The question here is the biaxial strain in the (100) plane at which NbVO4 (Cmmm) attains a maximum atomic spin moment of 1.68 μB, within 0.01 μB, and it is answered by calculations with AM05 in SIESTA 5.4.2. All structures had first been relaxed with PBE. Runs could be performed at -2, -1, 0, +1 and +2 % and at no other settings.

The search begins at +1 %, which gives 1.61 μB.

The value falls short of the target, and with only one run the direction is unknown. A second run at +2 % gives 1.68 μB.

The result falls within the tolerance, which concluded the search.